## Determination of the share of Se replaced by Sb at which Se5S (P1) attains a target distance to the site's neighbours

Target: a distance to the site's neighbours of 2.676 Å (tolerance 0.002 Å) for Se5S (P1), adjusted through the share of Se replaced by Sb. Method: rev-vdW-DF2, Quantum ESPRESSO 7.5. Calculations are available only at 0, 4, 6.67 and 10 %.

At 10 %, the first calculation yields 2.704 Å. A value that is too high at the very end of the range leaves only the settings on one side to be tried, and the search accordingly moved to 4 %, where the result was 2.677 Å. The deviation from the target of 2.676 Å is within the tolerance, and the search ends after two runs.